Candidates: 11 crystals of space group Pm that contain phosphorus. Target band gap 1.849 eV ± 0.040 eV. One calculation per candidate, HSE06@PBE, GPAW. Structures relaxed beforehand with PBEsol. Candidates with their known mean atomic mass:

```
candidate     mean atomic mass (u)
Ga5InSb3P3                    76.8
TaNbP2O8                      38.6
Al2Ga2As3P                    56.1
Ga4As3P                       66.8
Al4GaIn5P10                   53.1
Ga5InSbAs2P3                  69.0
AlIn5B2P8                     54.4
AlGa2As2P                     57.9
Al2GaInAs3P                   61.8
AlGa2In5P8                    61.8
Al8As5P3                      42.7
```

For crystals of space group Pm that contain phosphorus, earlier results give a trend: where the mean atomic mass is higher, the band gap is mostly smaller. The choice of candidates follows this.

Start with TaNbP2O8: 3.144 eV.

Too high, so the search moves to a higher mean atomic mass. Al2GaInAs3P, with 61.8 u, gives 1.819 eV.

Accepted as the crystal looked for. Total: two runs.